## Finding the pressure that gives TiCoSb (half-Heusler) a chosen minimum direct gap

The aim is to find the pressure giving TiCoSb (half-Heusler) a minimum direct gap of 1.841 eV, accurate to 0.004 eV. Each run is a PBEsol calculation in the unnamed code. Only the settings 0, 2, 4 and 6 GPa are available for runs.

We start at 0 GPa, which gives 1.808 eV. The first setting tried sits at the edge of the range, and the result was too low. Only settings on one side are left to try. 4 GPa comes next and yields 1.867 eV. A straight line through the last two runs reaches the target at about 2.2 GPa. The nearest available setting is 2 GPa, which gives 1.838 eV. That is within the tolerance, and the search is complete.